In this section I try to find which of 9 crystals of space group C2/m has a Young's modulus of 176.4 GPa to within 6.0 GPa, calculating the Young's modulus of one candidate after another with PBEsol in the unnamed code.

From earlier calculations, the volume per atom is available for every candidate, as shown in the following table.

<table>
<tr><th>candidate</th><th>volume per atom (Å³)</th></tr>
<tr><td>V2NiS4</td><td>14.0</td></tr>
<tr><td>AlGa2Cu3S6</td><td>18.7</td></tr>
<tr><td>Ca2LaTaO6</td><td>14.1</td></tr>
<tr><td>YIn2Cu3O6</td><td>14.1</td></tr>
<tr><td>TaAlO4</td><td>11.8</td></tr>
<tr><td>Mg6TeSe5</td><td>21.2</td></tr>
<tr><td>Ba6NO3F2</td><td>21.1</td></tr>
<tr><td>TaAsP</td><td>16.5</td></tr>
<tr><td>Cs2CuAuO2</td><td>27.4</td></tr>
</table>

For crystals of space group C2/m, earlier results indicate that a larger volume per atom usually goes together with a lower Young's modulus. This helped in deciding which candidate to try.

Starting with Cs2CuAuO2, the Young's modulus comes out as 16.7 GPa. Since the result is too low, I chose a crystal with a smaller volume per atom next, namely AlGa2Cu3S6 (18.7 Å³), and it gives 59.3 GPa. The result is too low, which points to a smaller volume per atom. The next candidate is therefore TaAlO4, with a volume per atom of 11.8 Å³, and it gives 215.8 GPa. From a linear estimate based on the last two results, the target lies at a volume per atom of about 13.5 Å³. I therefore chose V2NiS4, the nearest remaining candidate with 14.0 Å³, which gives 175.2 GPa. As this falls within the allowed deviation from 176.4 GPa, this crystal is the one that was sought, and the search stopped here.